Which strain along [111] under uniaxial stress brings the transverse strain of CdTe (zinc blende) to 0.149 %, give or take 0.030 %? The answer comes from PBEsol calculations in Quantum ESPRESSO. At present, the runs are limited to -1, -0.5, +0.5 and +1 %.

Starting at −1 % gives a value of 0.291 %.

It is known that a crystal that is stretched in one direction usually shrinks across it. With the current value too high, the next setting is +0.5 %, and it gives −0.152 %.

Drawing a straight line through the last two results puts the target near −0.52 %. The closest setting on offer, −0.5 %, gives 0.143 %.

With the target of 0.149 % met within the tolerance, the search ends.

All runs from the description above are collected here in the order of execution.

```
strain (%)  transverse strain (%)
−1                          0.291
0.5                        −0.152
−0.5                        0.143
```